Which pressure gives KLaAs (Imm2) a volume per atom of 28.64 Å³ within 0.20 Å³? Runs with PBEsol in VASP answer this. Only the settings 0, 2, 4 and 6 GPa are available for runs.

First run at 6 GPa gives 26.50 Å³. It is known that pressure lowers the volume per atom. With the value too low, this favours 2 GPa, which gives 28.72 Å³. The search is complete after two runs, as this result lies within tolerance.